# Finding a crystal with a given Debye temperature among crystals that contain arsenic

Here is a search problem. Which of these 8 crystals that contain arsenic has a Debye temperature of 258 K to within 3 K? We answer it with tblite 0.8.0 at the GFN1-xTB level, one candidate after another.

From earlier calculations we already know the volume per atom of every candidate:

| candidate | volume per atom (Å³) |
|---|---|
| Ga3In2As5 (Imm2) | 24.6 |
| Al2Ga4SbAs3P2 (Cm) | 23.4 |
| Al2AsP (Pmn2_1) | 21.5 |
| Ga4InAs5 (I-4) | 24.2 |
| AlGa5As5P (P3m1) | 23.4 |
| Al4Ga2As5P (Cm) | 22.2 |
| Al4Ga3As7 (R3m) | 22.6 |
| In5AsP4 (R3m) | 26.9 |

Earlier results for crystals that contain arsenic show that those with a larger volume per atom mostly have a lower Debye temperature. We use this to guide the choice.

First up is Al4Ga2As5P, with a result of 325 K. Too high a result points to a larger volume per atom, and Ga3In2As5, at 24.6 Å³, is calculated next, yielding 240 K. Drawing a straight line through the last two points, we expect the target near a volume per atom of 24.1 Å³. The closest candidate left is Ga4InAs5, at 24.2 Å³. Its result is 260 K. That matches the target of 258 K, so the search ends with this crystal.